## Finding the biaxial strain in the (010) plane that gives ZrSnPb2O6 (Pmm2) the wanted band gap

I want to find the biaxial strain in the (010) plane at which ZrSnPb2O6 (Pmm2) has a band gap of 1.84 eV, to within 0.01 eV. The runs use PBEsol in SIESTA 5.4.2. The setup allows runs at 0, +1.2, +2.4 and +3.6 %, with no settings in between or beyond these.

I start at 0 %, which gives 2.05 eV.

The value from the first run, taken at an end of the range, was too high. The settings left to try all lie on the same side of it. Of these, +2.4 % is next, with a result of 1.84 eV. This meets the target of 1.84 eV within the tolerance, which ends the search.